**Identification of a crystal with a prescribed volume per atom among crystals of space group R-3m**

Which of 11 crystals of space group R-3m has a volume per atom of 9.89 Å³, within 0.80 Å³, is examined here with PBEsol in the unnamed code, the volume per atom being calculated for one candidate at a time.

For all candidates the mean atomic mass is available beforehand, as given below.

\begin{tabular}{lr}
\hline
candidate & mean atomic mass (u) \\
\hline
ZrAg & 99.5 \\
CdPb3Te4 & 155.6 \\
Li3Al2 & 15.0 \\
BaHgS2 & 100.5 \\
Ta2CS & 101.5 \\
AlGaFe3 & 52.8 \\
TiNbC2 & 41.2 \\
NiMoSi4 & 44.5 \\
Ti7CN6 & 30.8 \\
ZnCdO2 & 52.4 \\
Co3Au3Sn2 & 125.6 \\
\hline
\end{tabular}

Earlier results for crystals of space group R-3m show that those with a higher mean atomic mass mostly have a larger volume per atom. This trend was used to guide the choice of candidates.

For ZnCdO2, the first crystal calculated, the volume per atom comes out as 11.24 Å³. The value is too high, and TiNbC2, having a lower mean atomic mass of 41.2 u, is therefore examined. It gives 10.47 Å³. This crystal meets the target within the tolerance and is thus the one being looked for.